Target: a transverse strain of −0.46 % for Ge3SnO8 (C2/m), within 0.06 %. The strain along [100] under uniaxial stress is varied. Runs use r2SCAN in VASP 6.6.1. Runs are available only at -2, -1, +1 and +2 %.

The search starts at +1 %. The result is −0.33 %. Current value: too high. It is known that a crystal that is stretched in one direction usually shrinks across it. That points to +2 %, which gives −0.65 %. Result: no setting found. The target, −0.46 %, sits between the values for the neighbouring settings +1 % and +2 %. +1 % is nearest with −0.33 %. A linear estimate places −0.46 % at about +1.4 %.